# Exercise: choosing among crystals that contain silicon by mean nearest-neighbour distance

Exercise: which of 12 crystals that contain silicon has a mean nearest-neighbour distance of 2.147 Å, within 0.020 Å? The mean nearest-neighbour distance is calculated with PBEsol in GPAW, one candidate at a time. For each candidate, the mean atomic mass is given:

```
candidate     structure  mean atomic mass (u)
HfSiGe2             R3m                  88.0
PdIr3Si3Ge           Pm                 105.0
ZnCu2SiS4        Pmn2_1                  43.6
Si7C                 Cm                  26.1
Ru2SiGe            P2_1                  75.7
ZrPt6Si6         P6/mmm                 110.0
TaSi3C4            P3m1                  39.2
Ti5Nb2NiSi8          Pm                  44.3
Ni3Si        Cu3Au type                  51.0
SiO2              Fd-3m                  20.0
VSi                Cmmm                  39.5
WMoSi4         I4_1/amd                  65.4
```

Use the trend found earlier for crystals that contain silicon: a higher mean atomic mass mostly means a larger mean nearest-neighbour distance.

First, ZrPt6Si6. Its mean nearest-neighbour distance comes out as 2.499 Å. Since the value is too high, Ru2SiGe follows, its mean atomic mass being lower at 75.7 u. It yields 2.416 Å. This is too high, so a crystal with a lower mean atomic mass comes next: Ni3Si, with a mean atomic mass of 51.0 u. It gives 2.451 Å. Ni3Si goes the wrong way, contrary to the rule of thumb. So mean atomic mass is not the whole story. We go on. To bring the value down, we choose a lower mean atomic mass. SiO2 has 20.0 u and gives 1.618 Å. Linear estimate from the last two results: a mean atomic mass of about 39.7 u. The closest remaining candidate is VSi, at 39.5 u. It gives 2.468 Å. A straight line through the last two results puts the target at a mean atomic mass of about 32.1 u. Of the crystals left, Si7C comes nearest (26.1 u), and it gives 2.137 Å. Its value matches 2.147 Å within the tolerance, so this is the crystal looked for.